Target: volume per atom of ZrPtSi2 (Pmma) equal to 16.051 Å³ ± 0.060 Å³, varying the share of Si replaced by Ge. Method: LDA, run in VASP. Calculations are available only at the following settings: 0, 25, 50, 75 and 100 %.

The first run, at 25 %, gives 16.156 Å³.

The value exceeds the target, and the direction of the dependence is not yet known. A second run at 0 % gives 15.877 Å³. None of the available settings gives a result within the tolerance of the target value. The results for 0 % and 25 %, which are neighbours, enclose 16.051 Å³. The closer one belongs to 25 % and amounts to 16.156 Å³. Linear interpolation places the target at about 16 %.